# Adjustment of share of In replaced by B to reach a specified Debye temperature for InP (zinc blende)

The share of In replaced by B required for the Debye temperature of InP (zinc blende) to reach 280.91 K, within a tolerance of 20.00 K, is located by a series of PET-OMAD-S runs in UPET 0.3.1. Only the settings 0, 25, 50, 75 and 100 % were accessible to the calculations.

An initial run at 75 % yields 580.14 K. This exceeds the target, and with only one run available the direction of change is unknown. A run at 100 % gives 966.89 K. From a straight line through the two most recent results, the target is expected at about 56 %. At 50 %, the nearest available setting, 459.93 K is obtained. Linear estimation based on the last two runs gives a setting of about 32 %. The run at 25 %, the closest available, results in 347.88 K. A linear estimate from the last two runs places the target near 10 %, so the closest available setting, 0 %, is used next and yields 290.99 K. This result is within the tolerance, so the search was concluded.